MACE-MPA-0 calculations in MACE, done one candidate at a time, are used to find which of 9 crystals that contain oxygen has an elastic constant C44 within 3.00 GPa of 150.68 GPa. The table below gives the formation energy for each candidate, taken from earlier calculations.

```
candidate	structure	formation energy (eV/atom)
Ba3Ga2O6	I4/mmm	-2.42
Al8C4S3O	R3m	-0.72
NaAgO	R3m	-0.65
Mg3Zn4O7	R3m	-2.07
Zr2HfNb2O10	R-3m	-3.09
Sr2TiReO6	Fm-3m	-2.74
CaTi2SnO6	P4/mmm	-2.79
Sc2SnPbO6	R-3	-2.51
AlSbO3	cubic perovskite	-1.98
```

Among crystals that contain oxygen, a higher formation energy has mostly gone with a lower elastic constant C44 in earlier results. This guides which candidate to try next.

1. First, NaAgO is calculated, with a result of 21.96 GPa.
2. The result is too low. Going to a lower formation energy leads us to Zr2HfNb2O10 (formation energy -3.09 eV/atom), with a result of 151.63 GPa.

The result is within the tolerance, so this is the crystal we were looking for.